We search 9 crystals of space group C2/m for a Debye temperature of 141 K, within 20 K. The calculations use MACE-MPA-0 in MACE 0.3.16. One candidate is done at a time. Candidates and their known mean atomic mass:

```json
[
  {"candidate": "CaMgSe2", "mean atomic mass (u)": 56},
  {"candidate": "Ta5WN6", "mean atomic mass (u)": 98},
  {"candidate": "Co2NiPtSi8", "mean atomic mass (u)": 50},
  {"candidate": "SrScFe4Ge4", "mean atomic mass (u)": 65},
  {"candidate": "CdPb4Te5", "mean atomic mass (u)": 158},
  {"candidate": "In3Ag5O4", "mean atomic mass (u)": 79},
  {"candidate": "TaAl6W", "mean atomic mass (u)": 66},
  {"candidate": "Hf2SiGeO8", "mean atomic mass (u)": 49},
  {"candidate": "TiNbSi4", "mean atomic mass (u)": 42}
]
```

Earlier results for crystals of space group C2/m show a trend. Those with a higher mean atomic mass mostly have a lower Debye temperature. This guides the choice.

TiNbSi4 is calculated first. It gives 592 K.

Too high. Next comes a crystal with a higher mean atomic mass, CdPb4Te5 (158 u). Result: 153 K.

This crystal matches the target 141 K. The search stops after two runs.